# SiSn (C2/c): in-plane stress against biaxial strain in the (001) plane

Problem: find the biaxial strain in the (001) plane for which the in-plane stress of SiSn (C2/c) equals −0.86 GPa within a tolerance of 0.09 GPa. Calculations use GFN1-xTB in tblite. Consider only -1, -0.5, +0.5 and +1 %, since runs at any other setting are not possible here.

The first run, at +1 %, gives 0.84 GPa.

The current result is too high. It is known that more stretching needs more tensile stress. The search therefore moves to +0.5 %, which gives 0.42 GPa.

A linear estimate based on the last two runs gives about −1.02 %. At −1 %, the nearest available setting, the result is −0.89 GPa.

Since this agrees with the target −0.86 GPa within the tolerance, the search stops here.